The aim is to identify, among 10 crystals of space group P-4m2, one with an elastic constant C12 of 19.3 GPa (within 2.0 GPa), calculating candidates one after another with PET-MAD-S 1.6+D3(BJ) in UPET.

The volume per atom of each candidate, known from earlier calculations, is listed in the following table.

```
candidate   volume per atom (Å³)
CdHgI4                     40.31
Ba2Zr2N3F3                 15.68
GaInP2                     22.54
Mg2ZnCdTe4                 32.04
Hg2SeS                     27.45
Cd2SeS                     26.61
GaIn2As2P                  25.18
Ba2Hf2N3F3                 15.35
ZnHgS2                     22.26
Zn2SeS                     20.78
```

Since, for crystals of space group P-4m2, a larger volume per atom has mostly been found together with a lower elastic constant C12, this trend served as a guide for the choice.

First in line is GaIn2As2P, yielding 27.4 GPa.

The value lies above the target. The search therefore moves to Hg2SeS, whose volume per atom of 27.45 Å³ is larger, and obtains 34.8 GPa.

This step, to Hg2SeS, took the result away from the target despite the rule of thumb, and the volume per atom is therefore not all that matters. As the value is above the target, Mg2ZnCdTe4 is chosen next for its larger volume per atom of 32.04 Å³, and it gives 20.5 GPa.

The search thus ends with this crystal, which meets the target within the tolerance.